**Finding the biaxial strain in the (001) plane that gives NaLaRu2O6 (Amm2) the wanted density**

For NaLaRu2O6 (Amm2) I looked for the biaxial strain in the (001) plane that gives a density of 6.322 g/cm³, accepting a deviation of up to 0.009 g/cm³. The calculations were done with PBE in VASP. For this check, calculations are possible at 0, +1, +2 and +3 % only, and I cannot add intermediate settings.

Starting point: 0 %, with a result of 6.390 g/cm³. The value so far is too high. Since stretching a crystal usually lowers its density, I moved to +2 %, which gave 6.263 g/cm³.

From the last two runs, a linear estimate points to about +1.1 %, so I chose +1 % as the nearest available setting. It gives 6.326 g/cm³. This value is acceptable, and I stopped the search.

The complete run log, in order of execution, is as follows.

```
strain (%)  density (g/cm³)
0                     6.390
2                     6.263
1                     6.326
```